Determination of the share of Sc replaced by Al at which ScN (rock salt) attains a specified longitudinal speed of sound

At what share of Sc replaced by Al does the longitudinal speed of sound of ScN (rock salt) reach 9.98 km/s, within 0.09 km/s? Calculations with PBEsol in GPAW are used to answer this. Runs can be performed only at 0, 25, 50, 75 and 100 %.

The first calculation, at 50 %, yields 10.58 km/s. Since the result is too high and its trend with the setting is not yet known, a further run follows at 75 %, with 11.08 km/s. A straight line through the last two runs reaches the target at about 20 %. The nearest available setting, 25 %, gives 10.24 km/s. A linear estimate from the last two results places the target near 10 %. The closest setting that can be used is 0 %, which yields 10.02 km/s. This falls within the tolerance of the target, so the search ends.